To find where the volume per atom of CuAsS (Pnma) comes to 19.152 Å³, within 0.020 Å³, we vary the biaxial strain in the (001) plane and calculate each setting with PBEsol in VASP 6.6.1. Each candidate setting must come from this list: 0, +0.75, +1.5 and +2.25 %.

The first run, at +2.25 %, gives 19.249 Å³.
So far the result is too high, and physics points the way: stretching a crystal usually gives it more volume. The search therefore tries +1.5 % and obtains 19.148 Å³.
That meets the target of 19.152 Å³ within the tolerance, so no further runs are needed.